Calculations with MACE-MPA-0 in MACE were used to locate the strain along [0001] under uniaxial stress at which the uniaxial stress of LaRu3Si2 (P6/mmm) came to 1.339 GPa, within 0.300 GPa. Only the settings -3, -1.5, +1.5 and +3 % were available for the calculations.

The search began at -3 %, which gave -3.639 GPa. The result was too low, so the next setting was taken on the side indicated by the relation that more stretching needs more tensile stress. -1.5 % was then calculated, giving -1.677 GPa. A linear estimate based on the last two runs gave about +0.8 %, and the next calculation was made at the nearest setting, +1.5 %. It gave 1.434 GPa. The target of 1.339 GPa was thus met within the tolerance, and no further runs were made.